### Search among crystals of the CsCl type for a specified value of the shear modulus

Among 10 crystals of the CsCl type, the one with a shear modulus of 70 GPa, within 4 GPa, is sought. The shear modulus is calculated for one candidate at a time with MEAM in LAMMPS. The candidates are listed below together with their mean nearest-neighbour distance, taken from earlier calculations.

<table>
<tr><th>candidate</th><th>mean nearest-neighbour distance (Å)</th></tr>
<tr><td>TiCo</td><td>2.5300</td></tr>
<tr><td>AlPt</td><td>2.6315</td></tr>
<tr><td>YMg</td><td>3.2575</td></tr>
<tr><td>FeCo</td><td>2.4757</td></tr>
<tr><td>MnCo</td><td>2.4546</td></tr>
<tr><td>LiMg</td><td>2.9505</td></tr>
<tr><td>AlCo</td><td>2.4760</td></tr>
<tr><td>ZrAg</td><td>2.9700</td></tr>
<tr><td>TiNi</td><td>2.5700</td></tr>
<tr><td>AlNi</td><td>2.4916</td></tr>
</table>

Earlier results for crystals of the CsCl type show that those with a larger mean nearest-neighbour distance mostly have a lower shear modulus. This was used to guide the choice of candidates.

Starting with YMg, a value of 22 GPa is obtained. With the result below the target, LiMg is selected next for its smaller mean nearest-neighbour distance of 2.9505 Å. This yields 14 GPa. The result for LiMg departs from the target despite the rule of thumb. Since the mean nearest-neighbour distance is evidently not all that matters, the search is continued with the remaining candidates. Since the value is too low, the search moves to a smaller mean nearest-neighbour distance. For TiCo, with 2.5300 Å, 111 GPa is obtained. A linear estimate from the two most recent results points to a mean nearest-neighbour distance of about 2.7077 Å. The nearest remaining candidate is AlPt, with 2.6315 Å, for which 68 GPa is obtained. As this value lies within the tolerance of the target, the search among the crystals was concluded with this candidate.